The task is to find the biaxial strain in the (10-10) plane at which SiO2 (P6_222) has a mean nearest-neighbour distance of 1.6228 Å, to within 0.0010 Å. The mean nearest-neighbour distance is calculated with MACE-MPA-0 in MACE. The available settings are -3, -1.5, 0, +1.5 and +3 %, and no other values can be run.

We start at −1.5 %. The result is 1.6160 Å.

The value so far is too low. Since stretching a crystal usually moves its atoms apart, the next setting to try is 0 %, which gives 1.6222 Å.

With 1.6222 Å at 0 %, the target is met. In all, two runs were needed.